At which pressure does the mean nearest-neighbour distance of HfSnO4 (P-4m2) reach 2.022 Å, within 0.001 Å? Calculations with r2SCAN in VASP are used to find out. The available settings are limited to 0, 3, 6, 9 and 12 GPa.

The first run, at 0 GPa, gives 2.031 Å. The value so far is too high. Since pressure usually brings the atoms closer together, the next run uses 3 GPa, which gives 2.028 Å. The last two runs, joined by a straight line, suggest about 9.0 GPa. At 9 GPa, the nearest setting on offer, the result is 2.022 Å. This result is within tolerance, and the search is done.